We calculate the mean nearest-neighbour distance of 9 crystals that contain yttrium one after the other with PBEsol in VASP, until a value lies within 0.03 Å of 3.09 Å.

The mean atomic mass of each candidate is known in advance:

```
candidate  structure  mean atomic mass (u)
LiYF4         I4_1/a                 28.64
CaY2CrO6         R-3                 36.59
YScN2           R-3m                 40.47
Y2NiSnO6      P4/mmm                 45.12
YNbCu2Si4       P4mm                 52.66
YAlGaInN4         Cm                 44.56
Y2BiSb          R-3m                127.14
Y2Pt2BiSb        R3m                149.79
Li2YInO4       I-4m2                 35.20
```

Within crystals that contain yttrium, earlier results link a higher mean atomic mass to a larger mean nearest-neighbour distance in most cases. Candidates are chosen with this in mind.

We start with YNbCu2Si4: 2.51 Å. Below target, so the search moves to Y2BiSb, with a higher mean atomic mass (127.14 u), and obtains 3.08 Å. Y2BiSb meets the target with 3.08 Å, after two runs.